# Selecting one of the crystals of three elements by its maximum zone-centre phonon frequency without LO shift

Which of 9 crystals of three elements has a maximum zone-centre phonon frequency without LO shift of 150 cm⁻¹, within 20 cm⁻¹? The maximum zone-centre phonon frequency without LO shift is calculated one candidate at a time with PET-MAD-S 1.6 in UPET 0.3.1.

Known values of the mean atomic mass for all candidates:

```
candidate  structure  mean atomic mass (u)
MgSiO3          R-3c                    20
LiGaF4         P-43m                    25
Ag2PdSn      Heusler                   110
TaNb3Bi4        Pmm2                   162
ScAlAs2         P3m1                    55
GaB3P4            Cm                    28
Hf2SiN4        I-42d                    63
HfSnS4          Imma                    71
GePb5C2          R3m                   142
```

Earlier results for crystals of three elements show that those with a higher mean atomic mass mostly have a lower maximum zone-centre phonon frequency without LO shift. This guides the choice.

The first candidate is HfSnS4. Its maximum zone-centre phonon frequency without LO shift comes out at 334 cm⁻¹.

To bring the value down, a crystal with a higher mean atomic mass is chosen. This is Ag2PdSn (110 u), which gives 148 cm⁻¹.

This crystal matches the target. No further candidates are needed.